Among 13 crystals that contain antimony, we look for one with a transverse speed of sound of 2.870 km/s, within 0.060 km/s. The transverse speed of sound is calculated with MACE-MPA-0 in MACE 0.3.16 for one candidate after another.

Each candidate's mean atomic mass is already available. The table below collects these values.

| candidate | mean atomic mass (u) |
|---|---|
| Bi2SbTe2S (P-3m1) | 137.8 |
| In4SbAsN2 (Pmm2) | 85.5 |
| NaLiNbSbS6 (R3) | 43.7 |
| Al4Sb2AsP (R3m) | 57.2 |
| La3Rh3Sn2Sb (Amm2) | 120.5 |
| ReMo3Sb2S4 (Pm) | 84.6 |
| Na2NbSbO6 (R-3) | 35.7 |
| Al8In2Sb4AsP5 (Cm) | 58.1 |
| Ga6SbAs2P3 (Pm) | 65.2 |
| Al2Ga3SbP4 (R3m) | 50.9 |
| Li2ScSbS4 (C2/m) | 38.6 |
| AlGa2SbAs2 (P3m1) | 73.0 |
| InBSbAs (Pmm2) | 80.6 |

To choose the next candidate, we use a trend seen in earlier results for crystals that contain antimony: where the mean atomic mass is higher, the transverse speed of sound is mostly lower. Starting with In4SbAsN2, we obtain 1.638 km/s. This is too low, so we turn to a crystal with a lower mean atomic mass: Na2NbSbO6, whose mean atomic mass is 35.7 u. It gives 2.817 km/s. This value is within the tolerance, so this crystal is the one we wanted.